## The minimum direct gap of CdCl2 (R-3m) as a function of number of layers, with a search for a target value

For CdCl2 (R-3m), I want the number of layers that puts the minimum direct gap at 5.804 eV, within 0.020 eV. The runs use PBE0@PBE in GPAW 26.7.0. The geometries used here had been relaxed with PBE+D3(BJ) in advance. Only the settings 1, 2, 3 and 5 layers can be calculated here.

The first run, at 5 layers, gives 5.655 eV.

The first run uses the setting at one end of the range and gives a value that is too low. Only settings on one side remain, so 2 layers comes next. It gives 5.814 eV. This result is within the tolerance, which ends the search after two runs.